Our candidates are 10 crystals that contain hafnium. The goal is a band gap of 3.35 eV, within 0.10 eV. Each calculation uses PBE in VASP and covers one crystal. The table below lists the mean nearest-neighbour distance for every candidate, taken from earlier calculations.

\begin{tabular}{lr}
\hline
candidate & mean nearest-neighbour distance (Å) \\
\hline
Hf3TiO8 (P-43m) & 2.0044 \\
HfTa3Nb2N6 (Cm) & 2.1928 \\
HfSi2GeO8 (P2) & 1.8326 \\
Hf3NbO8 (C2/m) & 2.0710 \\
Hf2Al3C2N3 (Imm2) & 2.1275 \\
HfHgSbN (P3m1) & 2.3014 \\
HfSiSn2O8 (C2/m) & 1.9218 \\
Zr2HfTiS8 (C2/m) & 2.5003 \\
HfTi3Si4 (Pm) & 2.5127 \\
HfCo2NiSi4 (Pm) & 2.3594 \\
\hline
\end{tabular}

We can lean on earlier results for crystals that contain hafnium. In those, crystals with a larger mean nearest-neighbour distance mostly had a smaller band gap. The choice follows this trend. Our first calculation is for Hf3NbO8. It gives 0.00 eV. Too low. The next candidate should have a smaller mean nearest-neighbour distance. We choose HfSi2GeO8, whose mean nearest-neighbour distance is 1.8326 Å, and get 3.40 eV. It meets the target within the tolerance. We have found our crystal.